## Tuning the lattice parameter c of GeSe (R-3m) by share of Ge replaced by Pb

For GeSe (R-3m), the lattice parameter c should reach 8.1269 Å, give or take 0.0300 Å. The setting varied is the share of Ge replaced by Pb, and each run uses rVV10 in VASP. Runs are available only at the following settings: 0, 25, 50, 75 and 100 %.

The first calculation is done at 100 % and comes out at 8.6919 Å. A first run at the edge of the range gave too high a value. There is nothing further out to try, so the search moves inward to 75 %, which yields 8.6092 Å. Going the same way a bit further, the run at 25 % gives 8.3719 Å. That moved in the right direction, though not far enough. The next run, at 0 %, gives 8.1340 Å. That is within the tolerance of the target, so the search ends after four runs in total.